**Band gap of KCl (rock salt) against biaxial strain in the (001) plane, aiming for a target value**

This search looks for the biaxial strain in the (001) plane giving KCl (rock salt) a band gap of 5.19 eV, with a tolerance of 0.01 eV. Each run is a PBE calculation in VASP. The set-up allows -3.6, -2.4, -1.2 and 0 % only, so any answer has to come from one of these.

At 0 % the calculation returns 5.04 eV. As the opening run used the end-most setting and the result was too low, the search can only go one way from here. -1.2 % gave 5.11 eV. The last two runs, joined by a straight line, point to roughly -2.6 %. Running at -2.4 %, the nearest available, gives 5.17 eV. Right direction, too short a step. Moving on to -3.6 % gives 5.23 eV. Neither -3.6 % nor -2.4 % is close enough, although 5.19 eV lies between their results and no setting exists in between. The nearer of the two is -2.4 %, at 5.17 eV. A linear estimate gives roughly -2.8 % for the target.